The maximum zone-centre phonon frequency without LO shift of Be4Te3Se (P-4m2) and the pressure that delivers it

The question is simple: for which pressure does the maximum zone-centre phonon frequency without LO shift of Be4Te3Se (P-4m2) come to 615 cm⁻¹, within a margin of 2 cm⁻¹? Calculations with LDA in GPAW supply the answer. The calculations can only be run at a fixed set of settings, however: 0, 2, 4 and 6 GPa.

The first run, at 2 GPa, gives 584 cm⁻¹. That is too low, and a single run does not show which way to go, so a second is made at 0 GPa. It gives 568 cm⁻¹. If the last two results are joined by a straight line, the target lies at about 5.9 GPa. The nearest setting available, 6 GPa, gives 615 cm⁻¹. The run at 6 GPa, with 615 cm⁻¹, meets the target, so we can stop after three runs.